Screening crystals of space group Cm for a prescribed minimum optical phonon frequency

This search goes through 8 crystals of space group Cm to find a minimum optical phonon frequency of 75.4 cm⁻¹ within 5.0 cm⁻¹. The calculations use PET-MAD-S 1.6 in UPET, one candidate at a time. Previous calculations give the bulk modulus of all candidates. They are shown in the following table.

| candidate | bulk modulus (GPa) |
|---|---|
| Hg10TeSe8S | 45.4 |
| Cu5TeS4 | 85.1 |
| LaAl2GaSb4 | 42.5 |
| HfMo2N3 | 269.0 |
| ZrHf2TiN4 | 222.1 |
| Al3GaIn2P6 | 75.2 |
| Al2GaPN2 | 152.0 |
| B6AsP5 | 165.3 |

Earlier results for crystals of space group Cm show that those with a higher bulk modulus mostly have a higher minimum optical phonon frequency. This guides the choice among the candidates. Starting with Hg10TeSe8S, the result is 15.6 cm⁻¹. The value lies below the target. The next choice is Al2GaPN2, with a higher bulk modulus of 152.0 GPa. It gives 174.4 cm⁻¹. From a straight line through the last two results, the target lies at a bulk modulus of about 85.5 GPa. The next candidate is Cu5TeS4, with 85.1 GPa. Its result is 35.4 cm⁻¹. By the search rule and the results so far, the wanted crystal should have a bulk modulus from 85.1 GPa to 152.0 GPa. Among the untried candidates, none has a bulk modulus in this range. The search therefore ends here. The closest result is 35.4 cm⁻¹, obtained for Cu5TeS4.